Among 12 crystals that contain boron, we seek one whose volume per atom equals 20.581 Å³ within 0.400 Å³, evaluating the candidates one after another with LDA in CP2K.

For each candidate, the mean atomic mass is already available, as shown in the following table.

```
candidate	mean atomic mass (u)
GaB2Sb3 (P3m1)	76
YNi2B2C (I4/mmm)	40
GaB2SbN4 (Amm2)	34
GaB5Sb2N4 (Amm2)	35
GaB5As2N4 (Amm2)	27
B2AsN (Cm)	28
GaBSbN (R3m)	54
AlB7N8 (Pmm2)	13
AlInBSb3 (Cm)	86
AlGa2BAs4 (R3m)	60
Al3B5Sb8 (Pm)	69
AlB4PN4 (Cm)	16
```

The choice of candidates was guided by earlier results for crystals that contain boron, in which a higher mean atomic mass mostly came with a larger volume per atom. The first candidate is YNi2B2C, whose volume per atom comes out as 10.221 Å³. Since the result lies below the target, we turn to a crystal with a higher mean atomic mass, namely AlInBSb3 (86 u), which yields 25.804 Å³. A linear estimate from the last two results places the target near a mean atomic mass of 71 u, so we take Al3B5Sb8, the closest remaining candidate at 69 u, which yields 20.673 Å³. That places it within the tolerance, and the search concludes after three runs.